# Worked exercise: setting the density of Ti3Mo5N8 (Pmm2) through the strain along [001] under uniaxial stress

Task: find the strain along [001] under uniaxial stress that gave Ti3Mo5N8 (Pmm2) a density of 7.76 g/cm³, to within 0.01 g/cm³. The calculations were done with PET-MAD-S 1.6 in UPET. Calculations were limited to the settings -1.5, 0, +1.5 and +3 %.

The first run, at 0 %, gave 7.69 g/cm³.

At this stage the value was too low. It is known that stretching a crystal usually lowers its density. The search therefore continued with −1.5 %, and the result was 7.76 g/cm³. At −1.5 %, the value of 7.76 g/cm³ met the target, and two runs had been needed in all.